For ZnAu (CsCl type), the task is to tune the pressure until the mean nearest-neighbour distance is 2.681 Å to within 0.004 Å. The calculations were done with r2SCAN in GPAW. For reference, the setup only allows runs at 0, 5, 10 and 15 GPa.

I started at 0 GPa and got 2.735 Å.

As the value is too high and pressure usually brings the atoms closer together, the search shifts to 5 GPa. That run gave 2.704 Å.

Going by a straight line through the previous two points, the target should be near 8.7 GPa. At 10 GPa, the nearest setting on offer, the result is 2.678 Å.

Good enough, as it's inside the tolerance, and the search ends there.